# Searching among crystals that contain phosphorus for a chosen minimum optical phonon frequency

Suppose we need a crystal with a minimum optical phonon frequency of 99 cm⁻¹, within 2 cm⁻¹, and we have 14 crystals that contain phosphorus to choose from. The minimum optical phonon frequency is calculated with PET-MAD-S 1.6 in UPET, one candidate at a time. For each candidate we also know the bulk modulus from previous calculations. These values are collected in the following table.

| candidate | structure | bulk modulus (GPa) |
|---|---|---|
| Ga3As2P | P3m1 | 67.4 |
| In4As2PN | P-42m | 72.3 |
| Al2In4Sb5P | P3m1 | 48.0 |
| Al4Sb2AsP | P3m1 | 60.9 |
| Ga2InAsP2 | P3m1 | 68.0 |
| LiZnPSe4 | I-4 | 28.0 |
| In4AsP3 | Cm | 62.7 |
| In7As3P4 | Cm | 60.8 |
| Zr4GeP7 | Pm | 121.6 |
| Ca2Y2P2C | P-6m2 | 62.7 |
| Ga2InAsP2 | I-4m2 | 67.3 |
| AlGa4P5 | I-4m2 | 78.4 |
| AlInAsP | Pmm2 | 67.2 |
| AlIn4BAs5P | Cm | 65.4 |

A helpful pattern comes from earlier results for crystals that contain phosphorus: when the bulk modulus is higher, the minimum optical phonon frequency is mostly higher too. We use this to decide where to look.

A first calculation for In7As3P4 gives 47 cm⁻¹.

The result is too low. Following our rule, we turn to Zr4GeP7, which has a higher bulk modulus of 121.6 GPa, and obtain 100 cm⁻¹.

With this result we have found the crystal we were after, and no further calculations are needed. In total, the search for 99 cm⁻¹ took two runs.